# Search over biaxial strain in the (001) plane for a target density in ZrSiO4 (I4_1/amd)

To find the biaxial strain in the (001) plane at which the density of ZrSiO4 (I4_1/amd) comes to 4.59 g/cm³ within 0.01 g/cm³, we ran PBEsol calculations in VASP 6.6.1. The possible settings were -1.5, -0.75, 0, +0.75 and +1.5 %, and runs were restricted to these.

We started at 0 %, which gave 4.64 g/cm³. Because stretching a crystal usually lowers its density and the last result was too high, the next setting followed directly: +1.5 %. Its run gave 4.55 g/cm³. Drawing a straight line through the last two results put the target near +0.83 %. The closest setting we could use was +0.75 %. It gave 4.60 g/cm³. The value was within the tolerance, so we stopped after three runs.

For reference, all runs are given below in the order in which they were performed.

```
strain (%)	density (g/cm³)
0	4.64
1.5	4.55
0.75	4.60
```